**The film height of ZrHfSe2S2 (single layer) as a function of biaxial strain in its plane, with a search for a target value**

The question is which biaxial strain in its plane brings the film height of ZrHfSe2S2 (single layer) to 3.030 Å within 0.005 Å. I calculate this with PBE in VASP 6.6.1. The available settings are 0, +1, +2 and +3 %, and I have no runs between them.

Starting at +1 %, I get 2.995 Å. Too low so far. Since a single run does not fix the direction, I run at +2 % as well and get 2.962 Å. A straight line through the last two runs reaches the target at about −0.1 %. The nearest available setting is 0 %, which gives 3.029 Å. It meets the target of 3.030 Å within the tolerance, so I made no further runs.